This section looks for one among 9 crystals that contain selenium with a minimum direct gap of 3.5 eV, within 0.1 eV. Candidates are calculated one at a time with HSE06 in VASP 6.6.1. Before these calculations, the structures were relaxed with PBEsol.

The candidates and their known values of mean atomic mass are shown below.

```
candidate	structure	mean atomic mass (u)
Sb2Te2Se	C2/m	116
BePb3SeS3	R3m	101
Hg4PbTe4Se	R3m	160
MgCdTeSe	Pmm2	86
RbLiSe	P4/nmm	57
CdPbSe2	Cm	119
PtSn3Se2S6	C2	75
ZnHgTeSe	P3m1	118
Ge6TeSe3S2	P1	72
```

For crystals that contain selenium, a higher mean atomic mass mostly goes with a smaller minimum direct gap. The search uses this as a guide.

The search begins with MgCdTeSe, which gives 2.1 eV. This is too low. So the next candidate should have a lower mean atomic mass. It is RbLiSe, with a mean atomic mass of 57 u. It gives 3.5 eV. The search ends with RbLiSe. Its value, 3.5 eV, lies within the tolerance. It took two runs.